A crystal with a formation energy of -0.934 eV/atom, to within 0.080 eV/atom, is to be found among 12 crystals of four elements. Each candidate is calculated in turn with AM05 in SIESTA.

Listed below, for each candidate, is the volume per atom as obtained in earlier calculations.

| candidate | structure | volume per atom (Å³) |
|---|---|---|
| Zr3SiGe2N8 | Pm | 14.43 |
| NaAsTeSe | P3m1 | 34.40 |
| KCdI2Br | P4/mmm | 38.71 |
| Ba2NbFeO6 | P4/mmm | 13.21 |
| AlGa7Sb4As4 | Pm | 26.24 |
| Na2PNO6 | Pm | 14.31 |
| Ag2PdSnO4 | I-4m2 | 12.77 |
| MgZn5Cd2O8 | Pm | 12.81 |
| GaCuBTe4 | I-4 | 25.93 |
| Ag3TeS3Cl | R3m | 24.83 |
| CdSnSbCl | Amm2 | 25.59 |
| LaCuSO | P4/nmm | 16.41 |

The choice was guided by earlier results for crystals of four elements, in which the formation energy is mostly higher where the volume per atom is larger.

For the first candidate, Ag3TeS3Cl, a value of -0.106 eV/atom is found.

The last value lies above the target. Moving to a smaller volume per atom, Zr3SiGe2N8 (14.43 Å³) is calculated, and -0.955 eV/atom is obtained.

The target -0.934 eV/atom is thereby met, so this crystal was taken as the one looked for.